The strain along [001] under uniaxial stress at which Ti5AlI2 (I4/mmm) reaches a target volume per atom

To find the strain along [001] under uniaxial stress for which the volume per atom of Ti5AlI2 (I4/mmm) is 20.64 Å³ (within 0.02 Å³), I ran a series of LDA calculations in SIESTA. Only -3, -2, -1 and 0 % can be used as settings.

The first run, at -3 %, gives 20.38 Å³. At this point the result was too low. It is known that stretching a crystal usually gives it more volume, so the next run used -1 % and gave 20.64 Å³. This is within the tolerance of the target, so I stopped the search here.